Searching among crystals that contain nitrogen for a chosen shear modulus

This search covers 8 crystals that contain nitrogen. The aim is a shear modulus of 96.2 GPa, within 4.0 GPa, calculated with PET-OMAD-S+D3(BJ) in UPET, one crystal after another. The formation energies of the candidates come from earlier calculations and are listed below.

| candidate | structure | formation energy (eV/atom) |
|---|---|---|
| YSc2InN4 | C2/m | -1.57 |
| GaInB2N4 | P-42m | -0.41 |
| Ti3Si3N8 | P-6 | -1.29 |
| Al2In5As6N | Imm2 | -0.11 |
| YSc3InN5 | Cm | -1.69 |
| GaInAsN | P3m1 | -0.04 |
| Mg4Si3SnN8 | P3m1 | -0.90 |
| AlGaIn4N6 | Pm | -0.33 |

Within crystals that contain nitrogen, earlier results show that a higher formation energy mostly means a lower shear modulus. The search relies on this rule for these crystals only.

1. YSc3InN5 goes first, with a shear modulus of 128.6 GPa.
2. Since the value is too high, we try Ti3Si3N8, which has a higher formation energy (-1.29 eV/atom). Result: 47.4 GPa.
3. Linear estimate: a formation energy of about -1.53 eV/atom. Nearest remaining candidate: YSc2InN4 (-1.57 eV/atom). Result: 120.8 GPa.

End of search: three runs give no match. Going by the rule and the results, the wanted crystal needs a formation energy from -1.57 eV/atom to -1.29 eV/atom. The remaining candidates all lie outside that window, and YSc2InN4 comes closest with 120.8 GPa.